Which of 11 crystals that contain silicon has a density of 2.73 g/cm³, within 0.20 g/cm³? We answer this by calculating the density with PBE in CP2K, one candidate after the other.

The following table gives the known mean atomic mass of each candidate.

| candidate | structure | mean atomic mass (u) |
|---|---|---|
| Pd3PtSi3Ge | Pm | 83.9 |
| CoNi3Si8 | Pm-3m | 38.3 |
| PtMoSi | half-Heusler | 106.4 |
| Si7Ge | R3m | 33.7 |
| CoNi3Si4 | R3 | 43.4 |
| Nb2MoSi5Ge | Cm | 55.0 |
| Ni2PtSi6 | P-3m1 | 53.4 |
| SiGe4Sn | P3m1 | 72.9 |
| SiGe9 | R3m | 68.2 |
| ZrTiW2Si4 | Pmm2 | 77.4 |
| SiGePb2 | C2/m | 128.8 |

Among crystals that contain silicon, a higher mean atomic mass has mostly gone with a higher density in earlier results, and the search uses this to choose the next candidate. First up is PtMoSi, with a result of 10.19 g/cm³. That is too high, so the next candidate has a lower mean atomic mass: Si7Ge, with 33.7 u. It gives 2.69 g/cm³. That settles it after two runs: this crystal is the one we were looking for.